**A crystal of the required ionisation energy among films that contain gallium**

Out of 12 films that contain gallium, the aim was to find one with an ionisation energy of 4.721 eV, allowing 0.030 eV. Candidates were calculated one after another with PBE in GPAW 26.7.0. Before these calculations, the crystal structures had been relaxed with PBEsol.

Before the search, we gathered the band gap of each candidate from earlier calculations:

| candidate | crystal structure | film | band gap (eV) |
|---|---|---|---|
| GaCuSe2(110) | I-42d | 13.8 Å | 0.9 |
| GaInAs2(11-20) | P3m1 | 4.1 Å | 1.7 |
| Ga5In3Sb2N10(11-20) | – | 8 Å, Sb at the surface | 1.4 |
| GaP(11-20) | wurtzite | 9.6 Å | 1.6 |
| GaInAsP(11-20) | R3m | 4.1 Å | 1.7 |
| AlGaAsN(11-20) | R3m | 5.3 Å | 0.5 |
| ScGaN2(010) | Pmc2_1 | 5.9 Å | 1.5 |
| GaAlAs2(010) | Cm | 4.0 Å | 1.8 |
| Al2GaP3(010) | Imm2 | 17.4 Å | 1.2 |
| Ga2InAs2P(100) | I-4m2 | 4.0 Å | 1.2 |
| Ga3As2P(10-10) | P6_3mc | 6.8 Å | 1.1 |
| YGaO3(001) | C2/m | 12.0 Å | 1.9 |

Among films that contain gallium, earlier results showed that the ionisation energy was mostly higher where the band gap was larger. The search followed this trend. A first run was made for Ga5In3Sb2N10(11-20), giving 4.980 eV. The last value exceeded the target, so Al2GaP3(010), with its smaller band gap of 1.2 eV, was calculated next, giving 5.455 eV. The result for Al2GaP3(010) moved away from the target, against the rule of thumb, so band gap was not all that counted. The search went on. Being too high, the result led to the choice of GaCuSe2(110), a crystal with a smaller band gap of 0.9 eV, which yielded 5.043 eV. Since the last result was too high, a candidate with a smaller band gap was taken. For AlGaAsN(11-20) (0.5 eV), 4.718 eV was obtained. The result was within the tolerance of the target, which identified this crystal as the one sought.